Screening zinc-doped crystals that contain silicon for a wanted substitution energy

Which of these 10 zinc-doped crystals that contain silicon has a substitution energy of 1.39 eV, to within 0.10 eV? We work through them one at a time with PBE in VASP 6.6.1.

Before starting, it helps to have the distance to the site's neighbours of each candidate at hand. These values come from earlier calculations:

| candidate | crystal structure | defect | mean distance to neighbours (Å) |
|---|---|---|---|
| Ni3Si | Cu3Au type | Zn-doped, cell of 32 atoms | 2.5233 |
| Pt2MoSi3 | Pmc2_1 | Zn-doped, cell of 24 atoms | 2.5577 |
| CoSi2 | fluorite | Zn-doped, cell of 24 atoms | 2.4719 |
| SrAl2Si2 | P-3m1 | Zn-doped, cell of 30 atoms | 2.5655 |
| VCoSi | half-Heusler | Zn-doped, cell of 24 atoms | 2.4176 |
| Pd4SiGe | P-6 | Zn-doped, cell of 36 atoms | 2.6453 |
| Al2SiO5 | Pnnm | Zn-doped, cell of 32 atoms | 1.9664 |
| CoNi3Si8 | Pm-3m | Zn-doped, cell of 24 atoms | 2.4160 |
| MgHgPtSi | P6_3mc | Zn-doped, cell of 32 atoms | 2.8268 |
| MgSiN2 | Pna2_1 | Zn-doped, cell of 32 atoms | 2.0876 |

Earlier results tell us that for zinc-doped crystals that contain silicon, the substitution energy is mostly lower when the distance to the site's neighbours is larger. That guides the choice here. The first candidate is Zn-doped Al2SiO5. Its substitution energy comes out as 6.06 eV. The result is above the target. We move to a larger distance to the site's neighbours and pick Zn-doped SrAl2Si2 (2.5655 Å), which gives 0.42 eV. A linear estimate from the last two results points to a distance to the site's neighbours of about 2.4625 Å. The closest remaining candidate is Zn-doped CoSi2, at 2.4719 Å. It gives 2.36 eV. From the two latest results, a straight line gives a distance to the site's neighbours of roughly 2.5187 Å. Among those left, Zn-doped Ni3Si is nearest with 2.5233 Å, and its result is 1.41 eV. This is close enough to the target of 1.39 eV, and the search ends with this crystal after four runs.